## Finding the biaxial strain in the (001) plane at which MgCo3Ni3Sn6 (Cmm2) reaches a target volume per atom

To find the biaxial strain in the (001) plane at which the volume per atom of MgCo3Ni3Sn6 (Cmm2) is 16.060 Å³, within 0.040 Å³, I ran a series of calculations with PET-OMat-S in UPET. The settings open to us are -1.6, -0.8, 0, +0.8 and +1.6 %, and no other values can be run.

I started at 0 % and got 16.461 Å³.

Since the value was too high and stretching a crystal usually gives it more volume, the sensible next step was -1.6 %. It gave 16.084 Å³. Since this lies within the tolerance, the search was complete after two runs.